The mean nearest-neighbour distance of Cd4TeS3 (P3m1) depends on the biaxial strain in the (0001) plane. The setting at which it reaches 2.5674 Å, within 0.0010 Å, is located here by calculations with PET-MAD-S 1.6 in UPET. It should be understood that results can be obtained solely at -3.6, -2.4, -1.2 and 0 %.

Starting at −3.6 %, one obtains 2.5524 Å.

The next run uses −1.2 % and gives 2.5675 Å. This setting was chosen because the value so far was too low, and stretching a crystal usually moves its atoms apart.

This value lies within the tolerance, so no further runs are needed.